### Adjusting pressure to reach a target mean nearest-neighbour distance in La2Al6AuPt (Cm)

Calculations at the PBE level in SIESTA are used here to find at which pressure the mean nearest-neighbour distance of La2Al6AuPt (Cm) equals 2.6554 Å, within 0.0020 Å. We can run the calculations at 0, 1, 2 and 4 GPa, and at no other settings.

Starting at 0 GPa, the calculation gives 2.6629 Å.

Our value at this stage is too high, and pressure usually brings the atoms closer together. The next setting is therefore 1 GPa, with a result of 2.6549 Å. Here the result falls within the tolerance around the target 2.6554 Å, and the search ends.